Among 10 crystals of space group R3m that contain iodine, the target is an elastic constant C12 of 31 GPa to within 1 GPa. Calculations use PET-MAD-S 1.6 in UPET and treat one candidate at a time.

The table below lists the formation energy of every candidate, taken from earlier calculations.

```
candidate	formation energy (eV/atom)
Hg2AsI	-0.165
Cd2PI	-0.386
ZnCdAsI	-0.366
CsRbSI3Br3	-0.960
Rb2SI3Br3	-0.937
CsKICl	-2.045
LiCuIBr	-0.956
Mg2AsI	-0.816
Cs3RbLi2In2I12	-1.406
NaAgIBr	-1.102
```

Earlier results show a trend for crystals of space group R3m that contain iodine. Those whose formation energy is higher mostly have a higher elastic constant C12, and this guides the selection. Candidate 1, NaAgIBr, yields 22 GPa. That is too low, so a crystal with a higher formation energy comes next: Rb2SI3Br3, with a formation energy of -0.937 eV/atom. It gives 7 GPa. The result for Rb2SI3Br3 moved away from the target, against the rule of thumb, so the formation energy is not all that counts. The search continues. To bring the value up, Hg2AsI is chosen for its higher formation energy of -0.165 eV/atom. It yields 31 GPa. With this result the crystal in question is found, after three runs.